I wanted to know at which share of Sb replaced by As the band gap of ScSbTeSe2 (R3m) reaches 0.70 eV, within 0.03 eV. I answered this with calculations using GLLB-SC in GPAW. All calculations start from structures that I relaxed earlier with r2SCAN+D3(BJ). Calculations are possible at 0, 25, 50, 75 and 100 % only, and at no other setting.

I started at 50 %, which gives 0.75 eV. The value is too high. With a single run the direction is not yet clear, so I tried 100 % next, which gives 0.52 eV.

Since the target falls between the results at 50 % and 100 %, the next run was at 75 %, between the two. The result is 0.68 eV. With this result the search is finished, after three runs in total.